**Mean nearest-neighbour distance of Ge3Sn (P-4m2) as a function of strain along [110] under uniaxial stress**

Calculations in UPET with PET-OMAD-S are used here. They should find the strain along [110] under uniaxial stress at which Ge3Sn (P-4m2) reaches a mean nearest-neighbour distance of 2.5271 Å, within 0.0007 Å. We may pick from -2.4, -1.2, 0, +1.2 and +2.4 %. No other setting can be run.

Run one is at 0 %. It yields 2.5234 Å. We know that stretching a crystal usually moves its atoms apart. The current value is too low. This points to +1.2 % as the next setting. The result is 2.5272 Å. The result matches 2.5271 Å within the tolerance. We stop here. Exactly 2.5271 Å lies at about +1.17 %, interpolated between runs.